This search varies the pressure for GaAs (wurtzite) until its volume per atom comes within 0.1 Å³ of 21.9 Å³. Each run uses bond-order in LAMMPS 22 Jul 2025. Runs are possible only at 0, 1.5, 3, 4.5 and 6 GPa.

Starting at 6 GPa, the calculation returns 21.2 Å³.

Because pressure lowers the volume per atom, a value that is too low calls for a step toward 3 GPa. That run yields 21.9 Å³.

With this result inside the tolerance, the search ends. It takes two runs in all.